## Finding the biaxial strain in the (0001) plane that gives MgZn2O3 (P-3m1) a chosen band gap

We ask at which biaxial strain in the (0001) plane the band gap of MgZn2O3 (P-3m1) reaches 2.31 eV within 0.03 eV, and answer this with rSCAN calculations in GPAW 26.7.0. Before these calculations, the crystal structures are relaxed with PBEsol. We compute this quantity only at 0, +1.5, +3 and +4.5 %.

A first calculation at 0 % gives 2.60 eV.

Because the first run sits at an extreme setting and its value exceeds the target, every remaining candidate lies on one side. The next run uses +3 % and yields 2.42 eV.

A straight line through the last two runs reaches the target at about +4.8 %. The nearest available setting, +4.5 %, gives 2.25 eV.

Between +3 % and +4.5 %, two adjacent settings, the result passes through the target of 2.31 eV without either run landing within the tolerance. The better of the two is +4.5 %, at 2.25 eV. A linear estimate puts the crossing at roughly +4.0 %.